Calculations with r2SCAN in the unnamed plane-wave code are used to search 11 crystals of the CsCl type that contain nickel for one whose lattice parameter a comes to 2.79 Å, allowing a deviation of 0.01 Å, with one candidate calculated at a time. For all candidates the mean atomic mass is known in advance, as the following table shows.

| candidate | mean atomic mass (u) |
|---|---|
| BeNi | 33.85 |
| CoNi | 58.81 |
| GaNi | 64.21 |
| NiSi | 43.39 |
| InNi | 86.76 |
| NiMo | 77.32 |
| AlNi | 42.84 |
| TiNi | 53.28 |
| ZnNi | 62.04 |
| NiPt | 126.89 |
| NiSn | 88.70 |

Earlier results for crystals of the CsCl type that contain nickel show that those with a higher mean atomic mass mostly have a larger lattice parameter a, and this trend guides the choice of candidates.

The first candidate is InNi, and its lattice parameter a is calculated to be 3.11 Å. Because the value exceeds the target, BeNi is tried next, since its mean atomic mass of 33.85 u is lower. It returns 2.59 Å. A linear estimate based on the last two results suggests a mean atomic mass of about 54.20 u. Of the remaining crystals, TiNi (53.28 u) lies nearest to this, and its result is 2.99 Å. A straight line through the last two results puts the target at a mean atomic mass of about 43.56 u. Among the remaining candidates, NiSi comes nearest, with 43.39 u, and it gives 2.80 Å. The search therefore ends with this crystal, which matches the target of 2.79 Å after four runs.